Tuning the band gap of Ga5InAs6 (P3m1) through the share of Ga replaced by Al

Using GPAW at the PBEsol level, I search for the share of Ga replaced by Al that brings the band gap of Ga5InAs6 (P3m1) to 0.140 eV, with a tolerance of 0.050 eV. I could only run calculations at 0, 20, 60, 80 and 100 %, so the answer is restricted to these settings.

My first run, at 60 %, gives 0.368 eV.

This is too high, and a single run does not show which direction to take, so I run a second calculation at 0 %. It gives 0.000 eV.

The last two runs, joined by a straight line, put the target at roughly 23 %. At 20 %, the nearest available setting, I find 0.168 eV.

The result agrees with 0.140 eV within the tolerance, which concluded the search. In total I made three runs.

Below, the runs appear in the order of their execution.

| share replaced (%) | band gap (eV) |
|---|---|
| 60 | 0.368 |
| 0 | 0.000 |
| 20 | 0.168 |